Locating the share of K replaced by Rb at which KBi2 (I4_1/amd) reaches a set lattice parameter c

For KBi2 (I4_1/amd), we look for the share of K replaced by Rb at which the lattice parameter c equals 9.784 Å to within 0.010 Å. Each run uses PBEsol in Quantum ESPRESSO 7.5. Runs are possible only at 0, 25, 50, 75 and 100 %, so the answer is limited to these settings.

The first run, at 100 %, gives 9.708 Å.

Run one was made at the edge of the available settings. Its value was too low, which leaves settings on one side only. Setting 75 % comes next and gives 9.723 Å.

The last step went the right way but not far enough, so we continue to 50 %. It gives 9.784 Å.

The result is close enough to 9.784 Å, and no further runs are needed.

Every run described above appears in the following table, in order of execution.

```
share replaced (%)  c (Å)
100                 9.708
75                  9.723
50                  9.784
```